**Share of N replaced by As and the volume per atom of InN (rock salt)**

This section asks one question. What share of N replaced by As gives InN (rock salt) a volume per atom of 12.69 Å³, within 0.50 Å³? Runs with PBEsol in GPAW settle it. The calculations can be done at 0, 25, 50, 75 and 100 % only.

We start at 75 %. The result is 20.36 Å³. The value is too high. A single run gives no direction, so we try 25 %. The result is 15.30 Å³. The value moved the right way but has not reached the target. We continue to 0 %. It yields 12.49 Å³. This is within the tolerance, and the search ends.